Using Quantum ESPRESSO with PBE, we calculate the band gap of 11 crystals that contain selenium one by one until one comes to 1.71 eV, within 0.04 eV. The table lists the formation energy for each candidate, taken from earlier calculations.

| candidate | structure | formation energy (eV/atom) |
|---|---|---|
| Zn3Be2Te3Se2 | R3m | -0.5022 |
| Zn2Cd2Te3Se | R3m | -0.4881 |
| ZnFe2Se4 | spinel | -0.2799 |
| CoNiSeS | P-6m2 | -0.1921 |
| Sn6Te3Se2S | C2/m | -0.3459 |
| RbK3Te4Se | Ima2 | -0.5994 |
| CdHgPbSe3 | P-6 | -0.1048 |
| Pb7Se5S2 | R-3m | -0.5646 |
| TiTlPSe5 | C2/m | -0.5784 |
| Mg2Zn2TeSe2S | P-42_1m | -0.9095 |
| Zn5Te2SeS2 | Imm2 | -0.6075 |

The choice is guided by earlier results for crystals that contain selenium: where the formation energy is higher, the band gap is mostly smaller.

We begin with Sn6Te3Se2S, which gives 0.00 eV. The result falls short of the target. We move to a lower formation energy and take Zn5Te2SeS2 (-0.6075 eV/atom), which yields 0.96 eV. The value is short of the target, so we pick Mg2Zn2TeSe2S, whose formation energy is lower at -0.9095 eV/atom. The calculation gives 1.72 eV. This crystal falls within the tolerance and is therefore the match. The search took three runs.